# Searching crystals of space group C2 for a wanted Debye temperature

Using UPET with PET-OMAD-S, candidates from 13 crystals of space group C2 are calculated one by one until the Debye temperature matches 184.2 K within 10.0 K.

The table below lists the volume per atom of every candidate, taken from earlier calculations.

<table>
<tr><th>candidate</th><th>volume per atom (Å³)</th></tr>
<tr><td>Ga4Te3Se3</td><td>27.639</td></tr>
<tr><td>TaNbP2</td><td>15.509</td></tr>
<tr><td>Li2Al2TeSe3</td><td>24.401</td></tr>
<tr><td>Ti2WSi2Ge4</td><td>14.666</td></tr>
<tr><td>Al4GaIn5Sb8As2</td><td>30.302</td></tr>
<tr><td>TaNb2Al2W3</td><td>16.063</td></tr>
<tr><td>Al3Ga6InSb2P12</td><td>21.512</td></tr>
<tr><td>Ta2SiGe3</td><td>15.440</td></tr>
<tr><td>SiGe4Sn</td><td>21.367</td></tr>
<tr><td>Cd6TeSe3S2</td><td>27.837</td></tr>
<tr><td>Mg2Cd2P2BrCl</td><td>27.240</td></tr>
<tr><td>TaNb3P4</td><td>15.540</td></tr>
<tr><td>Zn2Cu4SiGeS8</td><td>17.862</td></tr>
</table>

Among crystals of space group C2, earlier results show that a larger volume per atom mostly goes with a lower Debye temperature. We use this to choose the next candidate. First, TaNb2Al2W3 is calculated, giving 349.8 K. That is too high, so the next candidate should have a larger volume per atom: Li2Al2TeSe3, with 24.401 Å³. It gives 235.7 K. A straight line through the last two results puts the target at a volume per atom of about 28.164 Å³. Among the candidates left, Cd6TeSe3S2 comes nearest (27.837 Å³), and it gives 186.8 K. Here the search ends, since this is the crystal we wanted.